Setting the shear strain between [001] and [110] for a given minimum direct gap of InP (zinc blende)

The minimum direct gap of InP (zinc blende) is to be brought to 0.502 eV, within 0.010 eV, by choice of the shear strain between [001] and [110]. Runs at several settings are calculated with PBEsol in VASP 6.6.1. No settings other than 0, +1.8, +3.6 and +5.4 % are accessible for the runs.

The search is started at 0 %, where 0.566 eV results. Too high a value was returned by the first run, made at an extreme setting. This left settings on a single side, of which +3.6 % was taken next. It gave 0.434 eV. A straight line through the last two runs reaches the target at about +1.7 %. The nearest available setting, +1.8 %, gives 0.503 eV. The result lies close enough to the target, and no further runs are needed. In total, three runs were made.